This section describes a search for the pressure that brings the density of Co2Ni2As3P (Pmm2) to 8.51 g/cm³, with a tolerance of 0.04 g/cm³. All runs use PET-MAD-S 1.6 in UPET. No setting other than 0, 5, 10, 15 and 20 GPa can be used in a run.

A first calculation at 10 GPa yields 8.11 g/cm³. The value obtained so far is too low. Since pressure raises the density, the next run is made with 20 GPa, which gives 8.48 g/cm³. With this result inside the tolerance, the search is complete after two runs.